## Selection of a crystal by band gap from crystals that contain oxygen

We sought, among 11 crystals that contain oxygen, a crystal with a band gap of 3.880 eV to within 0.200 eV. Candidates were calculated one after another with LAK using VASP. All structures used here were relaxed beforehand with PBEsol.

The mean atomic mass of each candidate is already known and is listed below.

| candidate | structure | mean atomic mass (u) |
|---|---|---|
| ScPO4 | I4_1/amd | 23.32 |
| KHSO4 | P2_1/c | 19.45 |
| NbVO5 | P2/m | 31.98 |
| K2InTlSe2O2 | Pmm2 | 73.42 |
| ZnO | P4_2/mnm | 40.69 |
| Lu2ScAlO6 | P4/mmm | 51.79 |
| SrTiO3 | Imma | 36.70 |
| HfTaW2O8 | P-1 | 71.26 |
| ZrHfGe2O6 | P4/mmm | 51.10 |
| InAuO | Cmme | 109.26 |
| LiScHf2O6 | Pmm2 | 50.49 |

Earlier results establish a tendency within crystals that contain oxygen: those with a higher mean atomic mass mostly have a smaller band gap. The candidates were chosen with this in mind.

The first candidate, KHSO4, gives a band gap of 6.034 eV.

With the value above the target, the search moved to LiScHf2O6, a crystal with a higher mean atomic mass (50.49 u), which gives 3.788 eV.

The result lies within the tolerance, and this crystal is therefore the one sought.